Which biaxial strain in the (001) plane gives the target mean nearest-neighbour distance in CsCl (CsCl type)

Which biaxial strain in the (001) plane gives CsCl (CsCl type) a mean nearest-neighbour distance of 3.6674 Å, within 0.0020 Å? This is found by calculation, with PBE in Quantum ESPRESSO. The choice is restricted to 0, +0.5, +1 and +1.5 %.

The search begins at 0 %, which gives 3.6370 Å. The value so far is too low. Since stretching a crystal usually moves its atoms apart, the next setting is +1 %, on the side this points to. It gives 3.6574 Å. The last two runs, joined by a straight line, point to about +1.49 %. The run is made at +1.5 %, the nearest setting, and gives 3.6679 Å. This lies close enough to the target of 3.6674 Å, and the search stops after three runs.